## Search over strain along [001] under uniaxial stress for a chosen density of HfMo3N4 (C2/m)

At which strain along [001] under uniaxial stress does the density of HfMo3N4 (C2/m) reach 10.77 g/cm³, within 0.01 g/cm³? I answer this with PBEsol calculations in VASP. In this workflow I am limited to the settings -3, -2, -1 and 0 %.

Starting at -2 %, I get 10.71 g/cm³.

At this point the result was too low. It is known that stretching a crystal usually lowers its density, so the next run used -3 % and gave 10.77 g/cm³.

The value is within the tolerance, which completes the search in two runs.